For TiN (rock salt), the strain along [001] under uniaxial stress is varied until the density comes to 5.522 g/cm³ within 0.010 g/cm³. Method: MEAM, program: LAMMPS 22 Jul 2025. The available settings are limited to -3, -1.5, 0, +1.5 and +3 %.

The first run is made at 0 %. Result: 5.395 g/cm³. Result so far: too low. It is known that stretching a crystal usually lowers its density. Accordingly, -1.5 % was run next and gave 5.455 g/cm³.

The linear estimate is about -3.2 %. Nearest setting: -3 %. Result: 5.516 g/cm³. The result lies within the tolerance of the target, so the search was ended after three runs.